The lattice parameter c of W5Mo2N7 (P-6m2) should come to 20.1740 Å, within 0.0060 Å. I searched for the pressure that does this, using r2SCAN in VASP. The calculations can only be done at 0, 2, 4 and 6 GPa, so those are the values to pick from.

The first run, at 0 GPa, gave 20.2128 Å. The value is too high. From physics, pressure usually shortens the lattice parameters. So the next run uses 2 GPa. The result is 20.1847 Å. The value moved the right way but didn't get there. So I pushed on to 4 GPa, which gave 20.1565 Å. I could not reach 20.1740 Å. The neighbouring settings 2 GPa and 4 GPa bracket it, but both results are outside the tolerance. 2 GPa is closest, with 20.1847 Å. A straight line between them crosses the target near 2.8 GPa.

Below is each run I described, in the same order.

```
pressure (GPa)    c (Å)
0               20.2128
2               20.1847
4               20.1565
```